The task is to find the biaxial strain in the (010) plane at which BaTi2PbO6 (Pmm2) has an in-plane stress of -1.67 GPa, within 0.30 GPa. Calculations with PBEsol, run in VASP 6.6.1, provide the answer. The available runs cover -1.6, -0.8, +0.8 and +1.6 % and nothing in between.

A first run at +0.8 % returns 1.50 GPa. The value so far is too high. Since more stretching needs more tensile stress, the next setting to try is -0.8 %, which gives -1.67 GPa. This lies close enough to the target to end the search.